# Searching crystals of space group P2_1/m for a target band gap

Among 11 crystals of space group P2_1/m, we look for a crystal whose band gap equals 1.6 eV within 0.1 eV. Each candidate is calculated in turn with HSE06@PBE in GPAW 26.7.0. Before these calculations, the crystal structures are relaxed with r2SCAN.

The table below lists the mean atomic mass of each candidate, which is known beforehand.

| candidate | mean atomic mass (u) |
|---|---|
| SnSO3 | 40 |
| CsLuSeS | 105 |
| Ba2HI2F | 91 |
| BaCSNCl | 46 |
| KClO3 | 25 |
| NaHO | 13 |
| Ba2GeTe2Se2 | 109 |
| BaTeO3 | 63 |
| Ba2GeSe2S2 | 81 |
| Si2SnN4 | 33 |
| Ag2CO3 | 46 |

We rely on earlier results for crystals of space group P2_1/m, in which a higher mean atomic mass mostly accompanies a smaller band gap, to select among the candidates.

We start with Ba2HI2F, whose band gap comes out at 4.4 eV. The value exceeds the target, and we choose Ba2GeTe2Se2, whose mean atomic mass is higher at 109 u. It gives 1.6 eV. This crystal is the one sought, and the search ends.